The question is which of 10 chlorine-doped crystals that contain selenium has a substitution energy of −0.718 eV, within 0.060 eV. The substitution energy is calculated with PET-MAD-S 1.6+D3(BJ) in UPET, one candidate at a time.

The candidates and their change in volume per atom, as known from earlier calculations, are set out below.

\begin{tabular}{lrrr}
\hline
candidate & crystal structure & defect & change in volume (\%) \\
\hline
HfSeS & P2\_1/m & Cl-doped, cell of 24 atoms & 0.047 \\
Zn6SeS5 & P3m1 & Cl-doped, cell of 48 atoms & 0.898 \\
WSeS & P-6m2 & Cl-doped, cell of 24 atoms & 0.631 \\
Sb2Se3 & Pnma & Cl-doped, cell of 40 atoms & 0.021 \\
ZrHfSeS3 & P3m1 & Cl-doped, cell of 24 atoms & -0.873 \\
Bi4Se3 & R-3m & Cl-doped, cell of 28 atoms & 0.333 \\
ZrHfSe2S2 & P-3m1 & Cl-doped, cell of 24 atoms & -0.938 \\
Mo2TeSe2S & P3m1 & Cl-doped, +1.6\% biaxial strain in the (0001) plane, cell of 24 atoms & -0.867 \\
HfSnSeS3 & P3m1 & Cl-doped, cell of 24 atoms & -1.017 \\
Sb2Te2Se & P-1 & Cl-doped, cell of 30 atoms & 0.962 \\
\hline
\end{tabular}

Earlier results for chlorine-doped crystals that contain selenium show that those with a larger change in volume per atom mostly have a higher substitution energy, and this trend guided the choice.

For Cl-doped Bi4Se3, the first crystal calculated, the substitution energy is −0.058 eV.

As the value is above the target, Cl-doped Mo2TeSe2S is chosen next for its smaller change in volume per atom of −0.867 %, and it gives −0.659 eV.

This crystal is therefore the one that was sought, and the search ended there.